Screening films that contain nickel for a chosen maximum atomic spin moment

One at a time, 17 films that contain nickel are calculated with PBE in Quantum ESPRESSO until one has a maximum atomic spin moment of 3.172 μB, within 0.100 μB.

For each candidate, the density of states near the Fermi level is known from earlier calculations:

```
candidate,crystal structure,film,DOS within 0.2 eV of the Fermi level (states/eV per atom)
Ni2AuPt(110),–,"8 Å, Au at the surface",1.4
FeCoNi(100),I4mm,3.7 Å,1.2
MnNi2Ge2(001),Cmcm,9.9 Å,0.6
FeNiPt(11-20),P3m1,5.3 Å,1.1
InNi3(111),Cu3Au type,6.5 Å,1.2
MnNi2Si(110),–,"8 Å, Mn at the surface",0.6
CoNiPt2(110),Pmmm,6.5 Å,1.3
Ni3Pd(111),Cu3Au type,4.2 Å,1.9
Ni2Pd(100),Immm,6.6 Å,1.9
CoNiPd(100),I4mm,5.3 Å,1.3
NiPd(001),Pmmn,10.8 Å,1.7
CoNi2Cu3(110),Pmmm,6.2 Å,1.0
Ni2CuIr(110),Pmmm,8.5 Å,1.5
NiPdIr(0001),–,"13 Å, Pd at the surface",1.5
CrNi2S2(10-11),–,"8 Å, Cr at the surface",0.6
Mn2ZnNi(110),P4/mmm,8.3 Å,0.6
CoNiH2(001),–,"7 Å, Co at the surface",0.9
```

Earlier results for films that contain nickel show that those with a higher density of states near the Fermi level mostly have lower values of maximum atomic spin moment. This guides the choice.

1. The first candidate is CoNiPd(100), with a maximum atomic spin moment of 2.040 μB.
2. The value is too low, so CoNiH2(001) is tried next for its lower density of states near the Fermi level of 0.9 states/eV per atom. It gives 1.335 μB.
3. Moving to CoNiH2(001) took the result away from the target, so the density of states near the Fermi level is only a rough guide. The search goes on. To bring the result up, we take a crystal with a lower density of states near the Fermi level, namely MnNi2Ge2(001) at 0.6 states/eV per atom. Its result is 3.219 μB.

The search therefore ends here with the crystal sought.